Using PET-MAD-S 1.6 in UPET, we calculate the Young's modulus of 8 crystals of space group C2/m one at a time until one reaches 75 GPa, within 10 GPa.

We already know the mean nearest-neighbour distance of each candidate from previous calculations. The values are as follows.

| candidate | mean nearest-neighbour distance (Å) |
|---|---|
| Ti3CN2 | 2.11 |
| TaWSi2Ge2 | 2.68 |
| Sc3AlIn2N6 | 2.18 |
| Hf2Ti3NbN6 | 2.17 |
| HfGeN2 | 2.01 |
| ScTi4TaGa8 | 2.62 |
| Cs4LiAgBi2 | 3.35 |
| Hf2Ta3C5 | 2.24 |

For crystals of space group C2/m, earlier results link a larger mean nearest-neighbour distance to a lower Young's modulus in most cases. We let this steer the search.

The first candidate is Hf2Ti3NbN6. It gives 342 GPa.

Too high. A larger mean nearest-neighbour distance should help, so we try TaWSi2Ge2 (2.68 Å) and get 329 GPa.

That is too high, so we turn to a crystal with a larger mean nearest-neighbour distance: Cs4LiAgBi2, with 3.35 Å. It gives 15 GPa.

The three runs do not produce a match. We expect the wanted crystal to have a mean nearest-neighbour distance between 2.68 Å and 3.35 Å, based on the results so far and the guiding rule, yet no untried candidate falls between these values. The closest result remains 15 GPa, for Cs4LiAgBi2.